Search over share of Ge replaced by Al for a set lattice parameter b of TiSiGe (Fdd2)

The lattice parameter b of TiSiGe (Fdd2) should come to 8.73 Å (tolerance 0.01 Å). The share of Ge replaced by Al is varied, and each setting is calculated with PBEsol in VASP. Calculations are limited to 0, 25, 50, 75 and 100 %.

The first setting tried is 25 %, which gives 8.67 Å. Too low so far, and one run does not show which way to go. A second run at 75 % gives 8.77 Å.

The last two runs, joined by a straight line, put the target near 55 %. Next is 50 %, the nearest available, with 8.73 Å. Close enough to 8.73 Å. Stopped after three runs.